This search aims to identify, among 14 crystals of space group C2, one whose effective electron mass equals 0.830 mₑ within 0.020 mₑ. The effective electron mass of each candidate is computed individually with PBEsol in Quantum ESPRESSO 7.5.

The minimum direct gap of each candidate is known from earlier calculations and is listed below.

| candidate | minimum direct gap (eV) |
|---|---|
| K2Hg3Ge2S8 | 1.97 |
| SiSnS4 | 1.60 |
| Si3SnO8 | 3.54 |
| Al2Ga2P3Cl3 | 1.16 |
| Na3LiAl4O8 | 3.82 |
| K2Hg3Pb2S8 | 1.16 |
| K2Hg3Sn2S8 | 1.84 |
| SiGe3O8 | 3.78 |
| K2Hg3Si2S8 | 2.06 |
| NaLiTa2Ge2O10 | 3.43 |
| Li4YTaO6 | 4.00 |
| Si3Ge2SnN8 | 2.47 |
| Zn6Te5Se | 1.14 |
| SiGeS2O2 | 2.36 |

In earlier results for crystals of space group C2, the effective electron masses and minimum direct gaps mostly rise together: a larger minimum direct gap goes with a larger effective electron mass. The search draws on this.

1. The first calculation concerns K2Hg3Sn2S8. Its effective electron mass comes out at 0.369 mₑ.
2. As the value is too low, a candidate with a larger minimum direct gap is selected, namely Na3LiAl4O8, with 3.82 eV. Its result is 0.436 mₑ.
3. Since the value falls short of the target, the next candidate should have a larger minimum direct gap. The calculation for Li4YTaO6, whose minimum direct gap is 4.00 eV, gives 0.829 mₑ.

With this result inside the tolerance, the search identifies this crystal as the one sought.